This memo reports a search for the biaxial strain in the (0001) plane at which ZnSe (wurtzite) has a band gap of 0.900 eV, to within 0.006 eV. All runs use LDA in FLEUR. Relaxation of the crystal structures had been carried out with PBE beforehand. Runs are available only at -2, -1, 0, +1 and +2 %.

Starting at -1 % yields 0.940 eV.

Too high. With only one point the direction is unclear, so 0 % was tried next, giving 0.925 eV.

Drawing a straight line through the last two results puts the target near +1.7 %. At +2 %, the nearest setting available, the result is 0.811 eV.

With the target bracketed by 0 % and +2 %, +1 % was chosen next and gives 0.900 eV.

The result meets the target (0.900 eV) within tolerance. Search complete.

Each run discussed so far appears in the following table, listed in the order it was made.

```
strain (%)  band gap (eV)
-1                  0.940
0                   0.925
2                   0.811
1                   0.900
```